Among 17 crystals of four elements, the task is to find a crystal whose formation energy is −2.7425 eV/atom to within 0.1000 eV/atom. The formation energy is calculated with MACE-MPA-0+D3(BJ), in MACE, candidate by candidate.

Each candidate's mean atomic mass is known in advance:

```
candidate            mean atomic mass (u)
YSc3InN5 (R3m)                         41
Ca2TaAlO6 (P4/mmm)                     38
Ca3AsPO8 (R3m)                         27
MgZnIn4O8 (F-43m)                      48
ZrHfTi2Se8 (Pmm2)                      83
AlGaIn8As10 (Cm)                       88
Ti4Ni4Si3Ge (P-43m)                    49
Zn2GaIn3O8 (R-3m)                      48
NaSrIn3P4 (P-43m)                      64
Ba3HfTi2O9 (Amm2)                      55
Ba3ZrTi2O9 (Cmmm)                      50
SiGe3Sn4O16 (Pmm2)                     41
Bi5SbTe8Se (Cm)                       151
Bi4Te3Se2S (Pm)                       141
TaNbIn2O8 (P2)                         53
Ga4TeSeS2 (Cm)                         69
ScIn3Cu4O8 (C2/m)                      48
```

For crystals of four elements, earlier data link a higher mean atomic mass to a higher formation energy in most cases, and this steers the selection.

A first calculation, for AlGaIn8As10, gives −0.2095 eV/atom.

Too high, so the search moves to a lower mean atomic mass and takes Ca3AsPO8, with 27 u. The result is −2.8059 eV/atom.

This crystal is the one sought, and the search ends.